This section searches 10 crystals that contain strontium for a formation energy of -2.602 eV/atom ± 0.100 eV/atom. Calculations use AM05 in SIESTA 5.4.2, one candidate at a time. Earlier calculations give the following volume per atom for each candidate.

```
candidate   structure  volume per atom (Å³)
SrZnNF         P4/nmm                 14.13
Sr2TaSnO6      P4/mmm                 14.39
BaSrTiNbO6      F-43m                 12.82
SrCaSn2Se6       Imm2                 28.39
SrLa             Cmmm                 41.78
BaSr2Zr3O9      P-3m1                 14.32
BaSr2Hf3O9     P4/mmm                 14.00
BaSr2Ti3O9     P4/mmm                 12.09
SrSbBr           Fdd2                 34.32
BaSr2Zr3O9     P4/mmm                 14.32
```

For crystals that contain strontium, earlier results indicate that the formation energy is mostly higher where the volume per atom is larger. Candidates are selected accordingly.

BaSr2Zr3O9 (P-3m1) is calculated first. Result: -3.455 eV/atom. The value is too low. Sr2TaSnO6, whose volume per atom is larger at 14.39 Å³, is calculated next and gives -2.597 eV/atom. This is the crystal being searched for, and the search ends.